The search looks among 12 crystals that contain tin for one with a formation energy of −1.24 eV/atom, within 0.02 eV/atom. Each candidate is calculated in turn with PBE+D3(BJ) in the unnamed plane-wave code. The table lists the candidates with their volume per atom. The values come from earlier calculations.

\begin{tabular}{lrr}
\hline
candidate & structure & volume per atom (Å³) \\
\hline
NbSnSe2S2 & P3m1 & 22.013 \\
In2CdSnO4 & P-3m1 & 17.195 \\
HfSnPbC & Pmm2 & 23.213 \\
ZrHfSn4Se4S8 & Cm & 23.204 \\
PtSnSe4 & P3m1 & 23.089 \\
TaSnSe2S2 & P3m1 & 21.521 \\
Ge3SnS8 & I-42m & 22.870 \\
TaSn2Se3S3 & Cm & 23.323 \\
V2Sn2SeS7 & P3m1 & 19.946 \\
Nb3SnS8 & Imm2 & 19.710 \\
TiSi4Sn3S16 & I-4m2 & 22.563 \\
ZnSn3O4 & Fmm2 & 17.099 \\
\hline
\end{tabular}

Earlier results for crystals that contain tin show that those with a larger volume per atom mostly have a higher formation energy. This trend guided the choice of candidates.

NbSnSe2S2 is calculated first. Its formation energy comes out as −0.66 eV/atom. This lies above the target. A smaller volume per atom is needed. V2Sn2SeS7 has 19.946 Å³ and gives −0.65 eV/atom. The result for V2Sn2SeS7 moved away from the target. This goes against the rule of thumb. The volume per atom is not all that counts. The search continues. A smaller volume per atom is needed after this high result, and ZnSn3O4, at 17.099 Å³, is calculated next, giving −1.25 eV/atom. This is the crystal that was looked for. No further crystals were checked.